Target: mean nearest-neighbour distance of 2.2440 Å for Ti3Ta3Al2C4 (P3m1), within 0.0008 Å. Setting to vary: biaxial strain in the (10-10) plane. Calculations with PBEsol in SIESTA. Settings are limited to -1, -0.5, 0, +0.5 and +1 %. Other values cannot be run.

First run at +0.5 %: 2.2527 Å.
-0.5 % is next, because stretching a crystal usually moves its atoms apart and the value so far is too high. It gives 2.2442 Å.
That is within the tolerance. We stop here.